# Determination of the biaxial strain in the (0001) plane at which Ni3SO6 (R3) attains a target mean nearest-neighbour distance

It was to be determined at which biaxial strain in the (0001) plane the mean nearest-neighbour distance of Ni3SO6 (R3) comes to 1.815 Å within 0.001 Å. Calculations were performed with MACE at the MACE-MPA-0 level. No runs can be carried out except at -0.75, 0, +0.75 and +1.5 %.

The first run, at 0 %, gave 1.805 Å. A value that is too low has been obtained up to this point. Since stretching a crystal usually moves its atoms apart, the setting +1.5 % is selected next, and the result is 1.815 Å. The target is reached at +1.5 %, with 1.815 Å. The search was thus completed after two runs.